**Finding the share of Cl replaced by Br for a set formation energy in ScAlCl6 (R-3)**

This entry finds the share of Cl replaced by Br at which the formation energy of ScAlCl6 (R-3) reaches -1.5272 eV/atom, within 0.0200 eV/atom. Calculations with PET-OMat-S in UPET 0.3.1 supply each value. Runs are possible at 0, 33.3, 66.7, 83.3 and 100 % only.

At 33.3 %, the first calculation gives -1.7489 eV/atom. That falls short of the target. To learn which way to go, a second run at 0 % follows and returns -1.9141 eV/atom. The last two runs, joined by a straight line, point to about 78 %. The search takes 83.3 %, the nearest available, and obtains -1.5171 eV/atom. This result is close enough to -1.5272 eV/atom, and the search ends after three runs.

The following table gives all runs in the order in which they were made.

\begin{tabular}{lr}
\hline
share replaced (\%) & formation energy (eV/atom) \\
\hline
33.3 & -1.7489 \\
0 & -1.9141 \\
83.3 & -1.5171 \\
\hline
\end{tabular}